Here the aim was a Young's modulus of 89 GPa, within 10 GPa, among 9 crystals of two elements. Each candidate was calculated in turn at the PET-OMat-S level in UPET. Values of the volume per atom from earlier calculations are available for all candidates and are collected in the table below.

| candidate | structure | volume per atom (Å³) |
|---|---|---|
| Re2W5 | C2/m | 15.87 |
| Zn3Pt2 | P6_3/mmc | 17.70 |
| AlP | wurtzite | 20.89 |
| Ta2Mo3 | R-3m | 16.66 |
| GaAs | Pa-3 | 21.94 |
| RuRe | P3m1 | 14.41 |
| LiAg | CsCl type | 16.10 |
| InPd4 | P-6m2 | 16.67 |
| TlPb | R-3m | 31.55 |

For crystals of two elements, earlier results indicate that the Young's modulus is mostly lower where the volume per atom is larger. This served as a guide in the search.

We began with TlPb, whose Young's modulus comes out as 37 GPa.

With the value below the target, we turned to GaAs, whose volume per atom is smaller at 21.94 Å³, giving 89 GPa.

Since its value matches the target of 89 GPa within the tolerance, this crystal is the one that was looked for.